Finding the shear strain between [100] and [001] that gives TaWN2 (Imm2) a chosen mean nearest-neighbour distance

We want the mean nearest-neighbour distance of TaWN2 (Imm2) to come to 2.1794 Å, within 0.0008 Å, and ask which shear strain between [100] and [001] achieves this. The answer comes from PBE calculations in CP2K. Only the settings 0, +2.25, +4.5 and +6.75 % are open to calculation, and no values in between can be tried.

We begin at 0 % and obtain 2.1960 Å. An extreme setting was used first, and it produced a value above what we want. The search can only go one way from there. The next run, with +2.25 %, gives 2.1937 Å.

The result has moved towards the target without reaching it, so we go further, to +6.75 %, and find 2.1796 Å. This result lies within the tolerance, which completes the search.